**Setting the mean nearest-neighbour distance of Li3Ga2 (R-3m) by means of the shear strain between [0001] and [11-20]**

This section determines the shear strain between [0001] and [11-20] at which Li3Ga2 (R-3m) has a mean nearest-neighbour distance of 2.597 Å, to within 0.002 Å, using PBEsol calculations in the unnamed code. Only a fixed set of settings could be run, namely 0, +1.8, +3.6 and +5.4 %.

The first run, at +1.8 %, gave 2.625 Å. The result lay above the target, and with only one run the direction was unclear. A run at 0 % gave 2.638 Å. According to a linear estimate, the target lies at about +5.7 %. The run at +5.4 %, as close to this as the settings allow, gave 2.597 Å. This is within the tolerance, so the search ended there after three runs.